The question addressed here was at which strain along [0001] under uniaxial stress the band gap of Zn3GaInO6 (R3m) would equal 0.837 eV to within 0.010 eV. It was answered with PBE calculations in VASP. The grid of settings comprised -3, -1.5, 0, +1.5 and +3 % only.

The first run, at 0 %, gave 0.949 eV. As the first result lay above the target and its dependence on the setting was not yet known, the next run was made at −3 %. This gave 1.032 eV. A linear estimate from the last two runs placed the target near +4.0 %, so the next run was made at +3 %, the closest available setting. It gave 0.831 eV. With this result inside the tolerance, the search ended.